## Tuning the strain normal to the plane of Cu2SnS3 (Cc) by biaxial strain in the (001) plane

At which biaxial strain in the (001) plane does the strain normal to the plane of Cu2SnS3 (Cc) reach -2.103 %, within 0.200 %? This is answered here by calculations with WC in SIESTA. For reference, the available settings are -2.4, -1.2, +1.2 and +2.4 %, and no others.

We begin at -1.2 %, which gives 1.087 %. The value so far is too high. Since a crystal that is stretched in a plane usually gets thinner across it, the next run moves to +1.2 %, which gives -1.033 %. From the last two runs, a linear estimate gives roughly +2.4 %. The next run is at +2.4 %, the nearest available setting, with a result of -2.021 %. The result meets the target within the tolerance, which ends the search after three runs.